Which of 11 crystals of three elements has a mean nearest-neighbour distance of 2.59 Å, within 0.02 Å? The mean nearest-neighbour distance is calculated with PBEsol in GPAW, one candidate at a time. The mean atomic mass of every candidate is already known and is listed below.

```
candidate,mean atomic mass (u)
Mn2CdCo (F-43m),70
PbTe2O5 (P2_1/c),68
BeGeAs2 (R3m),58
InBAs2 (P-4m2),69
TiCo3C (Pm-3m),47
LuNbO4 (P-4m2),55
BePbS2 (R-3m),70
KYF4 (R-3m),34
Al2CoNi (Cm),43
Si3GeC2 (P6_3mc),30
HfPtSi4 (Amm2),81
```

For crystals of three elements, earlier results show that mean atomic mass and mean nearest-neighbour distance mostly rise together: a higher mean atomic mass usually means a larger mean nearest-neighbour distance. The choice follows from this. Our first choice is BePbS2, and its mean nearest-neighbour distance is 2.52 Å. Too low. A higher mean atomic mass should help, so the next candidate is HfPtSi4, with a mean atomic mass of 81 u. It gives 2.58 Å. This is the crystal we were looking for, so the search ends here.